The question is which biaxial strain in the (110) plane gives Mn2Al (I4/mmm) a strain normal to the plane of −0.6 %, allowing 0.1 %. It is settled by optPBE-vdW calculations in VASP 6.6.1. The data cover the settings -1, -0.5, +0.5 and +1 % and no others.

A first calculation at +0.5 % returns −0.3 %.

The value so far is too high. Since a crystal that is stretched in a plane usually gets thinner across it, the next setting is +1 %, on the side this points to. It gives −0.6 %. The search is complete after two runs, since the result lies within the tolerance.